Calculations with PBEsol in VASP, one candidate at a time, are to find which of 13 crystals that contain tungsten has a formation energy of −1.282 eV/atom within 0.100 eV/atom.

Earlier calculations give the volume per atom of each candidate, as listed in the table below.

```
candidate         structure  volume per atom (Å³)
Pt2WTe6                C2/m                  25.0
CoPdPtW                Pmmm                  13.7
Ni3WO6                   R3                   9.9
TaNbW2Mo4              R-3m                  15.9
Ta2WCN2                  Pm                  11.2
InW3                  Fm-3m                  16.6
CaWO3      cubic perovskite                  12.2
AgW                    R-3m                  16.0
CsW2P2               I4/mmm                  22.4
Co3W               P6_3/mmc                  11.1
WSe3                 P6/mmm                  31.8
ReWO6                P4/mmm                  13.6
WO3                 P-42_1m                  14.0
```

Among crystals that contain tungsten, a larger volume per atom has mostly come with a higher formation energy in earlier results, which guides the selection.

The search starts with AgW, which gives 0.579 eV/atom. Too high. Moving to a smaller volume per atom, the next candidate is Ni3WO6 (9.9 Å³), which gives −1.282 eV/atom. The result meets the target of −1.282 eV/atom within the tolerance, so this is the crystal sought.